Candidates are drawn from 10 crystals of space group Cmc2_1, and for each in turn the minimum direct gap is calculated with PBEsol in Quantum ESPRESSO. The aim is a value of 1.5 eV, within 0.1 eV.

Earlier calculations give the mean nearest-neighbour distance of every candidate, as set out in the following table.

| candidate | mean nearest-neighbour distance (Å) |
|---|---|
| Sc2HfO5 | 2.0275 |
| Zn3Se2S | 2.3603 |
| Ti3N2O3 | 1.9196 |
| BaSrZnP2 | 2.7157 |
| Ba2InSbTe5 | 2.9852 |
| Zn3SO2 | 2.0350 |
| Cs2Te3 | 3.2204 |
| Al2O3 | 1.7317 |
| Ag2GeS3 | 2.3044 |
| NaCuO2 | 1.9503 |

For crystals of space group Cmc2_1, earlier calculations indicate that the minimum direct gap is mostly smaller where the mean nearest-neighbour distance is larger. The selection of candidates follows this trend.

Starting with Ba2InSbTe5, one obtains 0.8 eV.

With the result below the target, BaSrZnP2 follows, having a mean nearest-neighbour distance of 2.7157 Å, which is smaller. Its result is 0.7 eV.

BaSrZnP2 does not follow the expected tendency: its result moves away from the target, so factors other than the mean nearest-neighbour distance play a part. With the result below the target, Zn3Se2S follows, having a mean nearest-neighbour distance of 2.3603 Å, which is smaller. Its result is 1.6 eV.

That result is within the tolerance, and this crystal is therefore the one sought.